Among 8 crystals with the half-Heusler structure that contain silicon, I wanted to find one with a Young's modulus of 176 GPa, allowing 6 GPa. Rather than calculating all of them, I computed the Young's modulus with PET-OMat-S in UPET for one candidate after another.

The following table summarises the formation energy of each candidate, taken from calculations carried out earlier.

| candidate | formation energy (eV/atom) |
|---|---|
| TaNiSi | -0.334 |
| HfNiSi | -0.807 |
| CoNiSi | -0.054 |
| HfPtSi | -1.016 |
| CoPdSi | -0.405 |
| NiMoSi | 0.028 |
| CoPtSi | -0.536 |
| GaCuSi | 0.110 |

To choose among the candidates, I rely on a trend seen in earlier results for crystals with the half-Heusler structure that contain silicon: where the formation energy is higher, the Young's modulus is mostly lower.

The first candidate is CoNiSi, with a Young's modulus of 56 GPa.

Too low. The next choice is therefore HfNiSi, with a lower formation energy of -0.807 eV/atom. Its result is 236 GPa.

A linear estimate from the last two results places the target near a formation energy of -0.556 eV/atom. The closest remaining candidate is CoPtSi (-0.536 eV/atom), which gives 176 GPa.

With this, I have found the crystal sought. The search took three runs.